We want the mean nearest-neighbour distance of LiGaS2 (P-3m1) to come to 2.4637 Å, within 0.0010 Å, and ask which thickness of a film with (10-10) faces achieves this. The answer comes from PBEsol calculations in GPAW 26.7.0. We can carry out runs at 9.2, 12.2, 15.3 and 18.3 Å and at no other settings.

The first run, at 12.2 Å, gives 2.4532 Å. The value is too low, but from one run we cannot tell the direction. So we try 15.3 Å, which gives 2.4637 Å. That is close enough to the target of 2.4637 Å, so we stop.